## Finding the pressure that gives LiSiBO4 (I-4) the required band gap

To find the pressure that gives LiSiBO4 (I-4) a band gap of 9.213 eV (within 0.040 eV), we ran a series of HSEsol calculations in VASP. Structural relaxation was done separately, with PBEsol, ahead of the calculations reported here. Keep in mind that the calculations are available at 0, 5, 10 and 15 GPa and at no other settings.

We start at 5 GPa. This gives 8.685 eV. Since the value is too low and one run says nothing about direction, we add a run at 15 GPa, which yields 9.205 eV. That meets the target within the tolerance, which ends the search after two runs.